For 13 crystals that contain silicon I look for a transverse speed of sound of 2.82 km/s, allowing 0.10 km/s. The transverse speed of sound is calculated in VASP with PBE, one candidate after another.

For each candidate, the table gives its volume per atom from earlier calculations.

```
candidate  structure  volume per atom (Å³)
Mg4SiGeO8       C2/m                10.300
SiSn            R-3m                27.794
SiGe            R-3m                21.934
SiGe5N8        F-43m                 9.937
ScInSi2O7         C2                12.138
SrZnSi3         I4mm                19.639
TiSiC2        P6_3mc                11.834
ZrNiRuSi2      I-4m2                14.698
CrSi2         P6_422                11.879
TiVSi2          Pmmm                13.795
SiGe2SnO8       Pmmm                10.092
WSi2          I4/mmm                13.676
HfSi2GeO8       Pmmm                 9.771
```

Among crystals that contain silicon, a larger volume per atom has mostly gone with a lower transverse speed of sound in earlier results. I let this guide which candidate to try.

1. A first calculation, for SiGe5N8, gives a transverse speed of sound of 5.35 km/s.
2. To bring the value down I take SiSn, whose volume per atom of 27.794 Å³ is larger. It yields 2.89 km/s.

The search is complete after two runs, since this is the crystal sought.